At what share of Se replaced by Te does the band gap of GeSnSe2 (single layer) come to 0.880 eV, within 0.007 eV? Calculations with PBE in the unnamed code will settle this. It is worth stating the constraint explicitly: the only settings available for runs are 0, 25, 50, 75 and 100 %.

The first run, at 0 %, gives 1.073 eV.

With the first run at one end of the range and its value too high, there is only one direction left to search. 50 % comes next and yields 0.914 eV.

The step helped but fell short, so we push on to 75 %, which yields 0.893 eV.

If we draw a straight line through the last two points, it meets the target near 90 %. We take 100 %, the closest setting we have, and obtain 0.876 eV.

With this the target of 0.880 eV is reached within the tolerance, and the search ends after four runs.